## Searching nitrogen-doped crystals that contain oxygen for a given gap between filled and empty levels

We seek, among 11 nitrogen-doped crystals that contain oxygen, one with a gap between filled and empty levels of 0.833 eV (tolerance 0.040 eV). Candidates are calculated one by one with PBE in Quantum ESPRESSO 7.5.

The following table lists the change in volume per atom for each candidate, taken from earlier calculations.

| candidate | crystal structure | defect | change in volume (%) |
|---|---|---|---|
| SrTiO3 | cubic perovskite | N-doped, cell of 40 atoms | 0.547 |
| BaTiO3 | Amm2 | N-doped, cell of 30 atoms | 1.343 |
| Mg2C2S3O3 | C2 | N-doped, cell of 30 atoms | 1.135 |
| SiO2 | P4_2/mnm | N-doped, −3.6% biaxial strain in the (001) plane, cell of 24 atoms | 0.482 |
| LaBO3 | P2_1/m | N-doped, cell of 30 atoms | 0.585 |
| ZrTiO4 | Pmc2_1 | N-doped, cell of 24 atoms | 1.250 |
| SiSn3O8 | R-3 | N-doped, cell of 24 atoms | 0.653 |
| CdO | P4_2/mnm | N-doped, cell of 32 atoms | −0.222 |
| Zn4SO3 | P-43m | N-doped, cell of 32 atoms | −0.059 |
| MgZnO2 | R-3m | N-doped, cell of 28 atoms | 0.406 |
| Zr3HfO8 | Pmm2 | N-doped, cell of 24 atoms | 0.623 |

Earlier results for nitrogen-doped crystals that contain oxygen show that those with a larger change in volume per atom mostly have a larger gap between filled and empty levels. This guides the choice. Starting with N-doped SiSn3O8, the calculated gap between filled and empty levels is 1.001 eV. Since the value exceeds the target, we choose a smaller change in volume per atom: N-doped SiO2 (0.482 %), which gives 0.804 eV. That matches the target within the tolerance, and the search is complete after two runs.